Goal: among 10 crystals of space group Cmm2 that contain nitrogen, one with an effective electron mass of 0.111 mₑ, within 0.010 mₑ. I run PBEsol in VASP on the candidates one after the other. I collected the band gap of the candidates from earlier calculations:

| candidate | band gap (eV) |
|---|---|
| Sc3Al3Ga2N8 | 2.59 |
| Ca2MgCdI2N2 | 0.64 |
| Ca2MgHgI2N2 | 0.81 |
| Sc3In5N8 | 0.92 |
| YScSi3N4O3 | 2.45 |
| Ca3CdI2N2 | 0.50 |
| Ca2MgZnI2N2 | 0.63 |
| CaMg2CdI2N2 | 1.06 |
| Mg3CdI2N2 | 0.97 |
| In5B3N8 | 0.41 |

From what I have seen before for crystals of space group Cmm2 that contain nitrogen, the band gap and the effective electron mass tend to rise together. I pick candidates on that basis.

Starting with Ca2MgCdI2N2, I get an effective electron mass of 0.272 mₑ. That is too high, so next is a crystal with a smaller band gap: In5B3N8, at 0.41 eV. It gives 0.105 mₑ. This is within tolerance, so the search ends here after two runs.